Task: find the biaxial strain in the (001) plane at which the density of CuPd3 (Cmmm) reaches 10.80 g/cm³, within 0.02 g/cm³. Calculations with PBE in VASP. Runs are available only at -1.6, -0.8, 0, +0.8 and +1.6 %.

Run 1, at 0 %: 10.90 g/cm³.

Because stretching a crystal usually lowers its density, a value that is too high calls for a step toward +1.6 %. Run at +1.6 %: 10.70 g/cm³.

From a linear fit to the last two runs, target near +0.80 %. Closest setting +0.8 % gives 10.80 g/cm³.

That meets the tolerance. No further runs needed.